The aim is to find the pressure at which Mg (hcp) has a basal-plane thermal expansion coefficient at 300 K of 17.14 ×10⁻⁶/K, within 0.20 ×10⁻⁶/K. The basal-plane thermal expansion coefficient at 300 K is calculated with PBEsol in Quantum ESPRESSO 7.5. The available settings are limited to 0, 0.5, 1 and 2 GPa.

The first run, at 0.5 GPa, gives 19.58 ×10⁻⁶/K. Being above the target, this result alone does not show which way to move. A run at 2 GPa gives 17.01 ×10⁻⁶/K. At 2 GPa the value is 17.01 ×10⁻⁶/K, which meets the target of 17.14 ×10⁻⁶/K. The search took two runs.